## Crystals of space group P4mm: selection by density

Goal: a density of 6.4 g/cm³, within 0.2 g/cm³, among 13 crystals of space group P4mm. Method PBE, program VASP, one crystal per run. Known mean atomic mass for all candidates:

```
candidate     mean atomic mass (u)
Ta3Mo3N4                      88.7
Fe5Co4Ni3Pt2                  77.2
MgTiOs2C4                     62.6
HfCu3Sb2                     102.1
Al2CoNi2Pt                    70.9
CeYCu4Si2Ge2                  68.5
NaHf2BiO6                     68.5
TiCoCuPd                      69.2
Ce2AlCo2As                    83.3
BaCaNb2O6                     45.9
BaZrHfPbO6                    71.0
SrZr2PbO6                     57.3
Fe2CoNi2Pt5                  126.3
```

The choice of candidates relies on earlier results for crystals of space group P4mm, in which a higher mean atomic mass has mostly come with a higher density. First candidate: Ce2AlCo2As. Density: 7.1 g/cm³. Above target, so lower mean atomic mass next: Fe5Co4Ni3Pt2, mean atomic mass 77.2 u, gives 10.6 g/cm³. Fe5Co4Ni3Pt2 moved the result away from the target, against the rule of thumb. Mean atomic mass does not decide alone. Search continues. To bring the result down, I went to BaCaNb2O6, which has a lower mean atomic mass (45.9 u). Its result was 5.6 g/cm³. Estimate by straight line: mean atomic mass ≈ 50.9 u. Next SrZr2PbO6 (57.3 u): 6.4 g/cm³. This crystal fits. No further candidates checked.